### Searching crystals that contain bismuth for a chosen band gap

This example shows how to search 9 crystals that contain bismuth for a band gap of 0.578 eV, to within 0.010 eV, by calculating the band gap of one candidate at a time with optB88-vdW in VASP. The crystal structures used here had already been relaxed with rev-vdW-DF2, which is a different method. For every candidate we already know the mean atomic mass, as shown in the following table.

| candidate | structure | mean atomic mass (u) |
|---|---|---|
| SnBiSbTe4 | R3m | 137.1 |
| GeBi3SbSe7 | P3m1 | 114.5 |
| GeBiSbS4 | R3m | 75.9 |
| Ge2BiSbTe5 | R3m | 123.8 |
| GeBi3SbS7 | P3m1 | 87.1 |
| GeBiSbSe4 | R3m | 102.8 |
| WBiBr | P-6m2 | 157.6 |
| GeBi3SbTe7 | P3m1 | 142.9 |
| GeBiSbTe4 | R3m | 130.5 |

For crystals that contain bismuth, earlier results suggest that the band gap is mostly smaller where the mean atomic mass is higher. This is our guide in choosing the next candidate.

We start with GeBi3SbSe7, whose band gap comes out as 0.223 eV. The result is below the target, so the next candidate should have a lower mean atomic mass. We choose GeBiSbS4, with 75.9 u, and get 0.570 eV. This lies within the tolerance, so we have found our crystal after two runs.